### Crystals of three elements screened for a target estimated Vickers hardness

Among 11 crystals of three elements, one with an estimated Vickers hardness of 6.33 GPa to within 0.20 GPa was sought. Candidates were calculated one at a time with PET-OMat-S+D3(BJ) in UPET.

For reference, the table below lists the bulk modulus of all candidates, taken from earlier calculations.

```json
[
  {"candidate": "Al2PN", "structure": "R3m", "bulk modulus (GPa)": 116.5},
  {"candidate": "Ga2InSb3", "structure": "P3m1", "bulk modulus (GPa)": 45.7},
  {"candidate": "Ga3AlAs4", "structure": "P-43m", "bulk modulus (GPa)": 68.0},
  {"candidate": "Si6GeSn5", "structure": "P3m1", "bulk modulus (GPa)": 47.5},
  {"candidate": "GaAlP2", "structure": "R3m", "bulk modulus (GPa)": 84.8},
  {"candidate": "Ga3In2P5", "structure": "R3m", "bulk modulus (GPa)": 72.9},
  {"candidate": "GaAlSb2", "structure": "Cm", "bulk modulus (GPa)": 50.2},
  {"candidate": "Ga3InSb4", "structure": "P-4m2", "bulk modulus (GPa)": 47.9},
  {"candidate": "GaIn3Sb4", "structure": "P-43m", "bulk modulus (GPa)": 43.7},
  {"candidate": "Al3SbAs2", "structure": "P3m1", "bulk modulus (GPa)": 65.3},
  {"candidate": "AlGa4Sb5", "structure": "R3m", "bulk modulus (GPa)": 49.3}
]
```

For crystals of three elements, earlier results indicate that the estimated Vickers hardness is mostly higher where the bulk modulus is higher. This relation was used to choose candidates.

To begin, GaAlSb2 is taken, giving an estimated Vickers hardness of 4.44 GPa. Since the value falls short, a candidate with a higher bulk modulus comes next. That is Ga3In2P5 (72.9 GPa), which gives 5.80 GPa. A linear estimate from the last two results places the target near a bulk modulus of 81.7 GPa, so GaAlP2, at 84.8 GPa the closest among those left, is calculated next. It yields 7.42 GPa. No crystal meeting the criterion was found. Taken together, the computed results and the search rule place the required bulk modulus between 72.9 GPa and 84.8 GPa, and none of the candidates not yet computed lies in this window. The nearest value obtained was 5.80 GPa, for Ga3In2P5.